## Choice of biaxial strain in the (001) plane for a set strain normal to the plane of Sc3AlInN5 (Imm2)

This entry seeks the biaxial strain in the (001) plane at which Sc3AlInN5 (Imm2) has a strain normal to the plane of 0.83 %. A deviation of 0.08 % is accepted. The runs use PET-OMat-S in UPET 0.3.1. Only the settings -1.5, -0.75, +0.75 and +1.5 % are available for runs.

Run one is at +0.75 %. It gives -0.36 %.
The result up to now is too low. The relevant fact is that a crystal that is stretched in a plane usually gets thinner across it. This points toward -1.5 %. At -1.5 % the value is 0.82 %.
This is close enough to the target. No further runs are needed.